Selecting from crystals that contain sodium by density of states near the Fermi level

Question: which of 10 crystals that contain sodium has a density of states near the Fermi level of 0.51 states/eV per atom, within 0.01 states/eV per atom? The density of states near the Fermi level is calculated for one candidate at a time with vdW-DF-cx in SIESTA. Candidates and their volume per atom from prior calculations:

| candidate | structure | volume per atom (Å³) |
|---|---|---|
| NaLiNbS2 | P3m1 | 19.570 |
| NaSi | CsCl type | 20.591 |
| NaSi | rock salt | 25.310 |
| Na2MgHg | P6_3/mmc | 25.191 |
| NaAlSi | P4/nmm | 20.928 |
| NaAu2 | cubic Laves | 20.369 |
| NaLiNbO2 | P3m1 | 12.739 |
| Na2AgPdF6 | Fm-3m | 15.526 |
| Na2ReMoO6 | R-3 | 11.537 |
| NaAg2 | cubic Laves | 20.483 |

Among crystals that contain sodium, those with a larger volume per atom have mostly had a higher density of states near the Fermi level in earlier results. The choice follows this trend. First run on NaLiNbO2: 0.35 states/eV per atom. Since the value is below the target, NaLiNbS2 follows, with its larger volume per atom of 19.570 Å³. It gives 0.45 states/eV per atom. A straight line through the last two results puts the target at a volume per atom of about 23.669 Å³. Nearest among those left: Na2MgHg (25.191 Å³), giving 0.47 states/eV per atom. Being below the target, this result points to a crystal with a larger volume per atom. NaSi (rock salt), whose volume per atom is 25.310 Å³, gives 0.76 states/eV per atom. No crystal found. The results and the search rule place the volume per atom of the wanted crystal between 25.191 Å³ and 25.310 Å³. None of the remaining untried candidates lies in that interval. Nearest value: 0.47 states/eV per atom, for Na2MgHg.